The aim was to find which of 14 crystals that contain aluminium had a minimum direct gap of 5.058 eV, within 0.100 eV. The minimum direct gap was calculated for one candidate at a time with PBE in SIESTA. The crystal structures had been relaxed with PBEsol before these calculations.

The mean atomic mass was available for all candidates before the search and is shown in the following table.

| candidate | mean atomic mass (u) |
|---|---|
| Sr2TaAlO6 (P4/mmm) | 47.92 |
| YAl4BN6 (P3m1) | 24.31 |
| AlIn2Cu3O6 (C2/m) | 45.27 |
| AlAuO2 (P6_3/mmc) | 63.99 |
| Al2Ga4AsP5 (Pmm2) | 46.89 |
| YAlN2 (P-6m2) | 35.98 |
| LuAlGa2O6 (R3) | 43.74 |
| ScAl4Ga3N8 (Pm) | 29.63 |
| VAlSe4 (I-4) | 65.63 |
| TaAlO4 (Pbcn) | 45.32 |
| NbAlSi2O8 (I-4m2) | 25.34 |
| AlGaO3 (Pmn2_1) | 28.94 |
| Al6GaInN8 (C2/m) | 28.66 |
| Li2AlGaO4 (C2/m) | 21.82 |

For crystals that contain aluminium, earlier results indicated that the minimum direct gap is mostly smaller where the mean atomic mass is higher. This was used to pick candidates.

The first candidate was AlIn2Cu3O6, with a minimum direct gap of 0.855 eV.

The result was below the target, and the next candidate was chosen with a lower mean atomic mass. This was Li2AlGaO4 (21.82 u), which gave 5.008 eV.

The search ended here, since this crystal was the one being looked for.